# Worked example: choosing from crystals of space group C2/m by minimum direct gap

Here we search 9 crystals of space group C2/m for a minimum direct gap of 1.336 eV, allowing 0.100 eV either way. Every calculation is a revPBE run in SIESTA 5.4.2, made for one candidate before moving on. It should be borne in mind that the atomic positions and cell shapes come from a prior relaxation with PBEsol.

Each candidate's mean atomic mass is available in advance, and the values are set out below.

| candidate | mean atomic mass (u) |
|---|---|
| Mg2CdO3 | 34.8 |
| Rb2LuYMg8Sb8 | 80.2 |
| Sc3AlIn2N6 | 39.6 |
| Pb5Te3Se2 | 157.7 |
| ZrTiO4 | 33.8 |
| Si5Ge | 35.5 |
| Sc4InN5 | 36.5 |
| MgSiO3 | 20.1 |
| Ga2O3 | 37.5 |

For crystals of space group C2/m, earlier results indicate that the minimum direct gap is mostly smaller where the mean atomic mass is higher. We let this steer the search.

1. For the first candidate, Rb2LuYMg8Sb8, we obtain a minimum direct gap of 0.500 eV.
2. That is too low, so we turn to a crystal with a lower mean atomic mass: Ga2O3, whose mean atomic mass is 37.5 u. It gives 2.361 eV.
3. The result is above the target. The next candidate should have a higher mean atomic mass, and Sc3AlIn2N6, at 39.6 u, gives 1.405 eV.

This crystal is therefore the one we wanted, found after three runs.